Crystals of space group P4/mmm screened by effective hole mass

Which of 8 crystals of space group P4/mmm has an effective hole mass of 0.4 mₑ, within 0.1 mₑ? Candidates are calculated one by one with TPSS in VASP. Geometries were taken from r2SCAN relaxations done before these calculations.

Below, the band gap of each candidate, taken from earlier calculations.

```
candidate  band gap (eV)
KYTi2O6              1.7
KYHf2O6              3.2
TiAl2PbO6            0.5
KYZr2O6              2.9
KYSn2O6              1.8
Ti2SnPbO6            1.2
Ba2HfTiO6            1.9
LaAl2BiO6            3.2
```

In earlier results on crystals of space group P4/mmm, band gaps and effective hole masses mostly rise together: a larger band gap, a larger effective hole mass. That guides the choice.

Ba2HfTiO6 comes first, with an effective hole mass of 1.2 mₑ. The last result is above the target, so the search moves to a smaller band gap. TiAl2PbO6, with 0.5 eV, gives 0.4 mₑ. The search ends here, after two runs. This crystal is the one sought.